# TiGeO4 (F-43m): maximum zone-centre phonon frequency without LO shift controlled by pressure

To locate the pressure that brings the maximum zone-centre phonon frequency without LO shift of TiGeO4 (F-43m) to 1040.3 cm⁻¹ (tolerance 5.0 cm⁻¹), we carried out a series of MACE-MPA-0+D3(BJ) calculations with MACE 0.3.16. Calculations are available only at the following settings: 0, 1.5, 3, 4.5 and 6 GPa.

The first setting, 1.5 GPa, gives a value of 970.5 cm⁻¹. This lies below the target. A second run at 3 GPa, needed to determine the direction of change, yields 994.7 cm⁻¹. The straight line through the last two points meets the target at roughly 5.8 GPa. We therefore ran 6 GPa, the nearest available setting, and obtained 1040.3 cm⁻¹. The result is within the tolerance, so no further runs were required.